The aim was to find the strain along [110] under uniaxial stress that brings the volume per atom of Al2AsP (P-4m2) to 22.285 Å³, within 0.010 Å³. The calculations used PBE in GPAW 26.7.0. The accessible settings are restricted to -1, 0, +1 and +2 %.

A first calculation at 0 % yielded 22.209 Å³.

So far the result is too low. It is known that stretching a crystal usually gives it more volume. The search therefore moves to +1 %. There the value is 22.288 Å³.

This lies within the tolerance of the target value. No further runs are needed.